### Searching among crystals of four elements for a given band gap

The search concerns 12 crystals of four elements, and the goal is a band gap of 3.19 eV, within 0.10 eV. With LDA in VASP, the candidates are calculated one at a time. The structures used here are those obtained from a preceding relaxation with PBE. Each candidate's mean atomic mass is known beforehand and appears in the table below.

\begin{tabular}{lr}
\hline
candidate & mean atomic mass (u) \\
\hline
MgZn3Cd2O6 (C2) & 45.10 \\
K3Bi2PS6 (P-3m1) & 63.22 \\
Ba2NbBiO6 (P4/mmm) & 67.25 \\
Sr2TiSnO6 (P4/mcc) & 43.78 \\
NbVSiC (R3m) & 45.99 \\
NiPdTeSe (P3m1) & 92.92 \\
Ge2SnTe2S (Cm) & 91.87 \\
AlGa2InO6 (R3) & 37.72 \\
Ba2Zr3PbO9 (P4/mmm) & 59.97 \\
Li2TaAsO6 (R-3) & 36.57 \\
LaYH2O2 (P4/nmm) & 43.64 \\
SiGeN2O (Cm) & 28.95 \\
\hline
\end{tabular}

Within crystals of four elements, earlier results show the band gap mostly falling as the mean atomic mass rises, so that a higher mean atomic mass points to a smaller band gap. This guides the selection.

1. Calculated first, Sr2TiSnO6 has a band gap of 2.37 eV.
2. Being too low, the value points to a lower mean atomic mass. Accordingly, SiGeN2O (28.95 u) is calculated next, giving 3.29 eV.

Here the target of 3.19 eV is met, and the crystal in question has been found after two runs.